# Screening crystals that contain antimony for a target effective electron mass

The target is an effective electron mass of 0.410 mₑ, within 0.010 mₑ. There are 11 crystals that contain antimony to choose from. Each is calculated in turn with LAK in VASP 6.6.1. Relaxation of the structures was done earlier, with PBE.

We start from known values of the band gap. Earlier calculations give them for all candidates, as listed below.

```
candidate	structure	band gap (eV)
Al4Sb3As	P-43m	1.262
Na3SbO4	P2/c	2.790
BiSbAs2O10	P-1	1.478
Sn2BiSbO7	Imma	2.491
Ag3SbSe3	R3c	1.067
Ag6BiSbSe6	R3	1.190
Sn2Sb2O7	Fd-3m	2.579
Al4GaIn2Sb7	Imm2	0.935
Al3In3Sb2AsP3	P31m	0.520
Al5SbAs3P	R3m	1.071
Al2In2Sb2AsP	Pmm2	0.730
```

We choose candidates using a trend in earlier results for crystals that contain antimony. In these, the effective electron mass is mostly larger when the band gap is larger. For Al4Sb3As, the first candidate, the calculated effective electron mass is 0.192 mₑ. Too low. A crystal with a larger band gap is next. Sn2BiSbO7 has 2.491 eV and gives 0.414 mₑ. This crystal meets the target. The search took two runs.